Crystal selection by maximum zone-centre phonon frequency without LO shift among crystals of space group P6_3/mmc

This search determines which of 9 crystals of space group P6_3/mmc reaches a maximum zone-centre phonon frequency without LO shift of 711.5 cm⁻¹ within 20.0 cm⁻¹. The maximum zone-centre phonon frequency without LO shift is obtained with r2SCAN in the unnamed code, for one candidate per run. Earlier calculations give the following values of mean nearest-neighbour distance for the candidates.

```
candidate  mean nearest-neighbour distance (Å)
AlAgS2                                  2.3724
ScGa3C3                                 2.0875
Ge                                      2.4522
AlAgSe2                                 2.4923
LuIn3C3                                 2.3012
ScTl3C3                                 2.3493
ScIn3C3                                 2.2768
ScAl3C3                                 2.0612
C                                       1.5370
```

Selection rule, valid for crystals of space group P6_3/mmc: a larger mean nearest-neighbour distance mostly indicates a lower maximum zone-centre phonon frequency without LO shift, according to earlier results.

1. Candidate 1: LuIn3C3. Calculated maximum zone-centre phonon frequency without LO shift: 618.7 cm⁻¹.
2. The value is too low. ScGa3C3, with its smaller mean nearest-neighbour distance of 2.0875 Å, is calculated next and yields 699.7 cm⁻¹.

This is the crystal that was looked for. No further candidates are examined.